### Search over thickness of a film with (100) faces for a target mean nearest-neighbour distance of Mg3Zn2O5 (C2/m)

At which thickness of a film with (100) faces does the mean nearest-neighbour distance of Mg3Zn2O5 (C2/m) reach 1.897 Å, within 0.008 Å? PBE calculations in Quantum ESPRESSO answer this. The answer is limited to the computed settings, which are 4.4, 8.7, 13.1 and 17.5 Å.

A first calculation at 17.5 Å yields 2.057 Å.
A value above the target at the end of the range leaves only one direction open. The run with 8.7 Å comes next and gives 1.998 Å.
The change was in the right direction but too small. A run further on, at 4.4 Å, gives 1.896 Å.
This meets the target: at 4.4 Å the result is 1.896 Å, after three runs.